This search goes through 13 crystals that contain aluminium looking for an elastic constant C13 of 122.48 GPa within 4.00 GPa. The elastic constant C13 of each candidate comes from a separate PET-OMAD-S calculation in UPET.

The table below lists the volume per atom of each candidate, taken from earlier calculations.

| candidate | volume per atom (Å³) |
|---|---|
| AlIn4Sb4As (R3m) | 32.2 |
| AlInS3 (R-3) | 19.4 |
| Al2In (P-3m1) | 19.6 |
| Al5SbAs2P2 (I-4m2) | 23.0 |
| TiAl2Cu (R3m) | 14.8 |
| Al3Ag (P4/mmm) | 16.1 |
| Al2CdTe4 (I-4) | 31.6 |
| Al3InP4 (P-4m2) | 21.6 |
| AlW2N (P6_3/mmc) | 12.6 |
| Li2AlPb (P4/mmm) | 18.4 |
| AlGaBP3 (P3m1) | 17.2 |
| BaLaAl4 (P6/mmm) | 26.2 |
| AlCuAgPt (P4/mmm) | 14.2 |

In earlier results for crystals that contain aluminium, the elastic constant C13 was mostly lower where the volume per atom was larger. We use that to pick the next candidate. To begin, we calculate AlW2N and obtain 167.76 GPa. We need to come down, so we try AlInS3, whose volume per atom of 19.4 Å³ is larger. The calculation gives 54.24 GPa. From the last two results, a linear estimate gives a volume per atom of about 15.3 Å³. TiAl2Cu, at 14.8 Å³, is the closest remaining candidate, and the calculation gives 53.08 GPa. The rule of thumb did not hold for TiAl2Cu, whose result moved away from the target. So volume per atom alone does not decide it. We need to go up, so we try AlCuAgPt, whose volume per atom of 14.2 Å³ is smaller. The calculation gives 123.73 GPa. This is the crystal we were looking for, and the search ends here.